The question addressed here is which biaxial strain in the (0001) plane brings the in-plane stress of Ti2Ta2VC5 (R-3m) to 4.7 GPa, to within 1.0 GPa, and it is answered by a series of r2SCAN calculations with the unnamed code. Runs are available at -1.5, -0.75, +0.75 and +1.5 % and at no other setting.

Starting at −0.75 %, we obtain −4.9 GPa. As the current result is too low and more stretching needs more tensile stress, the search continues on the side this indicates, with +1.5 %. That run gives 9.1 GPa. A linear estimate based on the two latest runs puts the target near +0.79 %. Running at +0.75 %, the nearest available setting, we obtain 4.7 GPa. Since this falls inside the tolerance, the search ends, after three runs in total.